The target for CoNiPd2 (R3m) is a mean nearest-neighbour distance of 2.600 Å, within 0.002 Å. The setting to find is the share of Co replaced by Pt, and EAM calculations in LAMMPS are used for it. The choice is limited to 0, 25, 50, 75 and 100 %. Settings in between can't be run.

At 100 %, the result is 2.635 Å. We started at the end of the range, and the result came out too high. That leaves settings on one side only. Next is 75 %, which gives 2.622 Å. The linear estimate from the last two runs is about 33 %. The closest available setting is 25 %, and it gives 2.603 Å.

The last step helped but fell short, so we go on to 0 %, which gives 2.599 Å. That matches 2.600 Å within the tolerance, so no more runs are needed. If exactly 2.600 Å is wanted, interpolation between runs points to about 6.2 %.

Every calculation mentioned above appears below, in running order.

```
share replaced (%)	mean nearest-neighbour distance (Å)
100	2.635
75	2.622
25	2.603
0	2.599
```